### Dependence of the volume per atom of GaInCu2O4 (P-3m1) on biaxial strain in the (0001) plane

For GaInCu2O4 (P-3m1), the biaxial strain in the (0001) plane was sought at which the volume per atom equals 12.70 Å³ to within 0.04 Å³, using VASP with PBE+D4. Calculations are available only at -2.4, -1.2, 0, +1.2 and +2.4 %.

Starting at -2.4 % gave 12.05 Å³.

Because stretching a crystal usually gives it more volume, a result that is too low indicates on which side the next setting lies. -1.2 % was therefore run, giving 12.27 Å³.

From a straight line through the last two points, the target is expected at approximately +1.1 %, so the nearest available setting, +1.2 %, was used next, giving 12.71 Å³.

With this result inside the tolerance, the search was concluded after three runs.